This entry determines, by calculations with PET-MAD-S 1.6 in UPET 0.3.1, the strain along [0001] under uniaxial stress that brings the density of TaSi3C4 (P3m1) to 5.760 g/cm³ within 0.005 g/cm³. Only the settings -1.6, -0.8, 0, +0.8 and +1.6 % may be used for the runs.

The initial run is made at +0.8 % and gives 5.734 g/cm³.

The last value was too low, and stretching a crystal usually lowers its density. Accordingly, −0.8 % is tried next and yields 5.787 g/cm³.

A straight line through the last two runs reaches the target at about +0.02 %. The nearest available setting, 0 %, gives 5.759 g/cm³.

That result lies within the tolerance, and the search is complete.